You wanted to know at which pressure Al3B5N8 (Pmm2) has a minimum direct gap of 3.04 eV, to within 0.01 eV. I ran vdW-DF-cx in SIESTA at several settings to find out. Only 0, 1, 2 and 3 GPa are available as settings for these runs.

The run at 0 GPa came first, with 2.96 eV. Because the starting run was at the edge of the settings and fell short, the candidates narrowed to one side. Running 1 GPa gave 3.01 eV. A straight line through the last two runs reaches the target at about 1.6 GPa. The nearest setting available is 2 GPa, which gave 3.04 eV. That meets the target: at 2 GPa, the value is 3.04 eV. It took three runs.